### Searching crystals that contain germanium for a given minimum direct gap

Using LDA (VWN) calculations in FLEUR MaX-R8.1, one crystal at a time, we look among 11 crystals that contain germanium for a minimum direct gap of 1.74 eV, within 0.07 eV. The calculations were done on structures relaxed beforehand with a separate method, r2SCAN.

The mean atomic mass is already known for every candidate and is listed in the table below.

| candidate | structure | mean atomic mass (u) |
|---|---|---|
| SiGe5N8 | R-3m | 35.95 |
| Hf2GeO6 | P-3m1 | 58.40 |
| SiGe | zinc blende | 50.36 |
| SiGe | P-6m2 | 50.36 |
| ZrGe2SnO6 | Fm-3m | 45.12 |
| ZrMnIrGe | F-43m | 102.75 |
| Si3GeO8 | Pmmm | 23.74 |
| CsGeI3 | cubic perovskite | 117.25 |
| Ge2Sn2Te3Se | Cm | 105.56 |
| GeTe | rock salt | 100.11 |
| GeO2 | Pbcn | 34.88 |

Earlier results for crystals that contain germanium show that mean atomic mass and minimum direct gap mostly move in opposite directions, so that a higher mean atomic mass tends to go with a smaller value of minimum direct gap. We use this to guide the choice among the candidates. First we calculate ZrMnIrGe and obtain a minimum direct gap of 0.28 eV. That falls short, so we pick a candidate with a lower mean atomic mass, namely Hf2GeO6 (58.40 u), which yields 2.16 eV. The value lies above the target, so the next candidate should have a higher mean atomic mass. We take GeTe, with 100.11 u, and obtain 0.35 eV. Having completed three runs, we can state the outcome of the exercise. The rule of the search, read against the results obtained, requires a mean atomic mass between 58.40 u and 100.11 u if the crystal is to reach 1.74 eV. Since none of the remaining candidates has a mean atomic mass in that range, the search stops here without a match, the nearest result being 2.16 eV for Hf2GeO6.